Aim: among 11 gallium-doped crystals that contain germanium, find one with a substitution energy of -0.24 eV (tolerance 0.06 eV). Each candidate is calculated in turn with PET-OMat-S, using UPET.

Previously calculated distance to the site's neighbours per candidate:

```
candidate    crystal structure                      defect  mean distance to neighbours (Å)
Ge2SnC                     R3m  Ga-doped, cell of 28 atoms                            2.456
SiGe5N8                   R-3m  Ga-doped, cell of 28 atoms                            1.951
Ni2Ge                 P6_3/mmc  Ga-doped, cell of 36 atoms                            2.550
Si5Ge6Sn                  P3m1  Ga-doped, cell of 36 atoms                            2.465
Si3Ge                       Pm  Ga-doped, cell of 24 atoms                            2.410
Si3GeO8                   P2/m  Ga-doped, cell of 48 atoms                            1.948
Zr2Ti2Si3Ge                 Pm  Ga-doped, cell of 32 atoms                            2.744
SiGe2                   Pmn2_1  Ga-doped, cell of 24 atoms                            2.447
GeSn3O8                   Cmmm  Ga-doped, cell of 24 atoms                            2.026
Zn2GeSnO6                   R3  Ga-doped, cell of 40 atoms                            2.015
Si5Ge2Sn                  P3m1  Ga-doped, cell of 32 atoms                            2.416
```

Within gallium-doped crystals that contain germanium, earlier results suggest that a larger distance to the site's neighbours mostly means a lower substitution energy. Candidates picked with that in mind.

First candidate: Ga-doped Si5Ge6Sn, substitution energy -0.08 eV.

The value is too high, so the next pick has a larger distance to the site's neighbours. Ga-doped Ni2Ge, with 2.550 Å, gives -0.22 eV.

This is the crystal sought (target -0.24 eV). Search stopped after two runs.